Which share of W replaced by Re brings the formation energy of W3MoTe8 (Pm) to −0.0945 eV/atom? We accept anything within 0.0040 eV/atom. To find out, we run PBE+D3(BJ) in GPAW. The catch is that runs exist for 0, 33.3, 66.7 and 100 % and for nothing in between.

First try: 0 %. That gives −0.1347 eV/atom. At the extreme setting used first, the computed value is too low. The remaining settings lie on a single side, and 33.3 % is taken next. It gives −0.1071 eV/atom.

The value improved but has not reached the target. So we continue to 66.7 %, which gives −0.0854 eV/atom. We have bracketed −0.0945 eV/atom between 33.3 % and 66.7 %. There is no setting between these two. Neither result is close enough. The best we have is 66.7 %, at −0.0854 eV/atom. Interpolating linearly, the target would sit at about 53 %.